The question is which biaxial strain in its plane gives Al2SeS (single layer) a mean nearest-neighbour distance of 2.35 Å, allowing a deviation of 0.01 Å. I answer it with UPET, at the PET-MAD-S 1.6 level. I can only run calculations at the following settings: 0, +1.5, +3 and +6 %.

Beginning with +1.5 %, I get 2.37 Å.

The value so far is too high. Since stretching a crystal usually moves its atoms apart, I move to 0 %, which gives 2.35 Å.

This meets the target of 2.35 Å within the tolerance, so no further run is needed.